The aim is to find the thickness of a film with (11-20) faces at which the surface energy of MgSiN2 (P3m1) reaches 1.383 J/m², within 0.010 J/m². This is determined from PET-OMat-S+D3(BJ) calculations in UPET 0.3.1. The available settings are limited to 4.6, 6.2, 7.7 and 9.3 Å.

The first run, at 7.7 Å, gives 1.357 J/m².
Too low so far. To find out which way to go, a second run is made at 9.3 Å, with the result 1.268 J/m².
The change moved away from the target. A run on the other side, at 6.2 Å, gives 1.383 J/m².
This run is within the tolerance. No further settings are tried.